We search 12 crystals of space group P-6m2 for a volume per atom of 12.71 Å³, within 0.60 Å³. One candidate is calculated at a time, with PBE in Quantum ESPRESSO.

Known mean atomic mass of each candidate:

```
candidate  mean atomic mass (u)
GaBC                       30.8
Mg2In3Ag3                  89.6
CoRhRu2                    91.0
AlGaCu2O4                  36.0
NiCuPt2                   128.1
Zr6AlSiC4                  54.2
BaPtGe                    135.0
Mg2TeSe                    63.8
NbMo3N4                    54.6
Mg2Bi                      85.9
Cr2TeSe                    77.6
CoNiRu2                    79.9
```

The choice follows a trend seen in earlier results for crystals of space group P-6m2. When the mean atomic mass is higher, the volume per atom is mostly larger too. First we calculate NiCuPt2. The volume per atom is 13.81 Å³. Above the target, so we move to a lower mean atomic mass. CoRhRu2 has 91.0 u and gives 13.16 Å³. This crystal meets the target of 12.71 Å³. The search ends here.